Selection among crystals that contain sulfur by effective hole mass

This section describes a search among 12 crystals that contain sulfur for one whose effective hole mass equals 0.637 mₑ, within 0.050 mₑ. Each candidate is calculated individually with GLLB-SC in GPAW 26.7.0. The atomic positions and cell parameters were fixed at the result of a preceding relaxation with r2SCAN.

The following table gives the minimum direct gap of each candidate, taken from previous calculations.

```
candidate          minimum direct gap (eV)
CdHg5S6 (P1)                           2.4
ZrHfSn2S8 (C2/m)                       1.3
ZrSnSe2S2 (P-4)                        2.4
Cd5HgS6 (P3m1)                         1.7
BaTiSO2 (P4/mmm)                       1.9
PbS (rock salt)                        1.2
ZnCdSeS (P3m1)                         1.8
Zr2Hf2SeS7 (Cm)                        1.4
Zn6Te3Se2S (P3m1)                      1.0
AgGaS2 (I-42d)                         2.3
HgPb3Se2S2 (Cm)                        1.7
BeCd5SeS5 (Cm)                         2.4
```

For crystals that contain sulfur, previous results indicate that the effective hole mass is mostly larger where the minimum direct gap is larger. The next candidate is chosen on this basis. Zr2Hf2SeS7 is taken as the first candidate. The calculated effective hole mass is 0.569 mₑ. The value lies below the target. The search therefore moves to Cd5HgS6, whose minimum direct gap of 1.7 eV is larger, and obtains 0.417 mₑ. For Cd5HgS6, the value departs from the target rather than approaching it. This indicates that other factors besides the minimum direct gap play a role. The search goes on. Being below the target, this result points to a crystal with a larger minimum direct gap. BaTiSO2, whose minimum direct gap is 1.9 eV, gives 0.638 mₑ. This crystal is therefore the one sought, and the search ends after three runs.